**Which strain along [11-20] under uniaxial stress brings the volume per atom of MgZnO2 (R3m) to a set value**

Using PET-OMat-S in UPET, we calculate the volume per atom of MgZnO2 (R3m) at several values of the strain along [11-20] under uniaxial stress until it reaches 12.364 Å³, within 0.007 Å³. Here the available settings are -1.2, 0, +1.2 and +2.4 %, and results exist for no others.

The search opens with a run at -1.2 %, which gives 12.259 Å³.

We know that stretching a crystal usually gives it more volume. With the value so far too low, this tells us to continue with +1.2 %, and that run yields 12.362 Å³. This meets the target of 12.364 Å³ within the tolerance, which ends the search.